For Ag (R-3m), the Fermi velocity depends on the pressure. Using MS2 in VASP 6.6.1, we search for the pressure that gives 12.99 ×10⁵ m/s, within 0.01 ×10⁵ m/s. All structures had been relaxed with r2SCAN before these calculations were made. Consider only 0, 2, 4 and 8 GPa, since runs at any other setting are not possible here.

At 0 GPa, the calculation yields 12.91 ×10⁵ m/s. At the outermost setting the value is too low. The remaining candidates all lie on one side, and the next is 2 GPa. This run gives 12.95 ×10⁵ m/s.

A linear estimate based on the last two runs gives about 4.0 GPa. At 4 GPa, the nearest available setting, the result is 12.99 ×10⁵ m/s. The tolerance is satisfied, and the search is complete.